### Finding the biaxial strain in the (111) plane that gives CoP3 (Im-3) a set density

At which biaxial strain in the (111) plane would the density of CoP3 (Im-3) come to 4.33 g/cm³, within 0.01 g/cm³? We answered this with PBE runs in Quantum ESPRESSO 7.5. Only the settings -0.75, 0, +0.75 and +1.5 % were accessible to the calculations.

We started at 0 %, which gave 4.38 g/cm³.

The value was too high. Since stretching a crystal usually lowers its density, the next run used +0.75 %, which gave 4.34 g/cm³.

It was within the tolerance, so the search stopped there.